Finding the biaxial strain in the (001) plane that gives InSn5 (F222) a target in-plane stress

This section determines the biaxial strain in the (001) plane for which InSn5 (F222) attains an in-plane stress of -0.90 GPa, to within 0.20 GPa, using PBE calculations in VASP 6.6.1. It should be kept in mind that the runs are restricted to the settings -2, -1, +1 and +2 %.

The first calculation, at +2 %, gives 1.39 GPa. More stretching needs more tensile stress, as is known from physics. With the current value too high, this fixes the side on which the next setting lies, and -1 % was therefore run. Its result was -0.82 GPa. This result lies close enough to the target, so no further runs are needed.